### Search over pressure for a wanted volume per atom of NbCrSiC (R3m)

The pressure at which the volume per atom of NbCrSiC (R3m) reaches 11.929 Å³, within 0.010 Å³, was determined by calculations with PBEsol in VASP 6.6.1. The settings at which runs are possible are limited to 0, 1.5, 3 and 4.5 GPa.

At 0 GPa, the first run gave 12.190 Å³. The run so far gave a value that is too high, and pressure lowers the volume per atom. This points towards 3 GPa, which was run next and gave 12.012 Å³.

A straight line through the last two runs reaches the target at about 4.4 GPa. The nearest available setting, 4.5 GPa, was run next and gave 11.928 Å³. With this result the target of 11.929 Å³ is reached within the tolerance, and the search was ended after three runs.

For reference, the runs are collected in the table below, in order of execution.

| pressure (GPa) | volume per atom (Å³) |
|---|---|
| 0 | 12.190 |
| 3 | 12.012 |
| 4.5 | 11.928 |